The task was to find, among 10 sheets that contain sulfur, one whose interlayer binding energy was 0.0789 J/m² within 0.0050 J/m². Candidates were calculated one at a time with LDA in GPAW.

Values of layer spacing for all candidates were already available from earlier calculations:

```
candidate                            form  layer spacing (Å)
ZrS2       turned 180°, S over a deeper S             5.7419
HfSeS                parallel, Se over Hf             6.0341
In2SeS          parallel, S over a hollow             8.0314
WSeS                  parallel, S over Se             6.9566
WS2                 turned 180°, S over S             6.7462
WTeS         turned 180°, S over a hollow             6.6441
HfTeS             turned 180°, Te over Te             6.2663
GeSeS              turned 180°, S over Ge             5.6890
NbS2         turned 180°, S over a hollow             5.7114
SnS2               turned 180°, S over Sn             5.7122
```

Among sheets that contain sulfur, earlier results had shown that the interlayer binding energy was mostly lower where the layer spacing was larger. We used this to pick candidates.

1. The interlayer binding energy of SnS2, the first candidate, was 0.1732 J/m².
2. This was too high, so the next candidate had a larger layer spacing: WS2, at 6.7462 Å. It gave 0.0817 J/m².

That matched the target of 0.0789 J/m², so the search stopped after two runs.